For Si (diamond), I searched for the strain along [110] under uniaxial stress that gives a minimum optical phonon frequency of 516.6 cm⁻¹ within 0.3 cm⁻¹, using calculations with vdW-DF-cx in SIESTA 5.4.2. My calculations are limited to the settings -1.5, -0.75, +0.75 and +1.5 %.

For a starting point I chose +0.75 %. This gave 513.3 cm⁻¹. The first result was too low. To see which direction would bring it up, I also calculated at -0.75 % and got 516.5 cm⁻¹. That is close enough to the target of 516.6 cm⁻¹, and the search ended after two runs.